Goal: the pressure at which C (diamond) has a Young's modulus of 1203.9 GPa, within 3.0 GPa. Calculations with PBEsol in VASP. The settings are limited to 0, 3, 6, 9 and 12 GPa.

Start at 0 GPa, giving 1136.1 GPa. With the first run at an end of the range and its value too low, only one direction is left. Running 6 GPa gives 1170.2 GPa. A straight line through the last two results points to about 11.9 GPa. 12 GPa is the nearest setting and gives 1202.9 GPa. The target of 1203.9 GPa is met within tolerance, so the search stops here.